Calculations with G0W0@PBE in ABINIT tell us at which shear strain between [11-20] and [1-100] the minimum direct gap of HC (P-3m1) equals 5.59 eV within 0.01 eV. PBE+D3(BJ) provides the relaxed crystal structures that these calculations start from. The available runs use 0, +1.5, +3 and +4.5 %, and nothing lies in between.

The first run, at 0 %, gives 5.73 eV.

The search starts at the end of the available range, but the value there is too high. As a result, every remaining candidate lies on one side, and +3 % comes next. It yields 5.59 eV.

This meets the target of 5.59 eV within the tolerance, after two runs in total.